Which biaxial strain in the (001) plane gives MnZnAl4Te8 (C2) a density of 4.91 g/cm³, within 0.01 g/cm³? We address this with PBEsol calculations in the unnamed plane-wave code. Calculations are available only at -1, -0.5, 0, +0.5 and +1 %.

The first run, at 0 %, gives 4.94 g/cm³. The result to date is too high. The next step follows from the fact that stretching a crystal usually lowers its density. Setting +1 % gives 4.88 g/cm³.

A straight line through the last two runs reaches the target near +0.50 %. The nearest available setting is +0.5 %. It gives 4.91 g/cm³. The target, 4.91 g/cm³, is thus met within the tolerance. In total the search took three runs.